# The strain along [001] under uniaxial stress at which Cd2HgTe2S (Imm2) reaches a given transverse strain

For Cd2HgTe2S (Imm2), the question is which strain along [001] under uniaxial stress brings the transverse strain to 0.283 %, within 0.060 %. Runs with LDA in CP2K 2026.2 settle it. Only a discrete set of settings can be examined here, namely -1.6, -0.8, +0.8 and +1.6 %.

At +0.8 %, the starting point, the result is -0.320 %. It helps here to recall that a crystal that is stretched in one direction usually shrinks across it. The value obtained so far is too low, so the next run uses -0.8 %, on the side this indicates, and yields 0.322 %. That is within the tolerance, and the search stops here. For completeness, interpolation between the runs gives about -0.703 % for exactly 0.283 %.